For RuO4 (C2/c), we vary the biaxial strain in the (100) plane until the band gap matches 2.52 eV to within 0.01 eV, calculated with r2SCAN+D3(BJ) in VASP 6.6.1. The accessible settings are restricted to -3, -2, -1 and 0 %.

The search begins at 0 %, with a result of 2.58 eV. The opening run at the edge of the range produced a value that is too high. With one side excluded, the search continues at −1 %, which yields 2.55 eV. A linear estimate from the last two points places the target near −2.0 %. We run the closest setting, −2 %, and obtain 2.52 eV. No further adjustment is required, as this result meets the tolerance.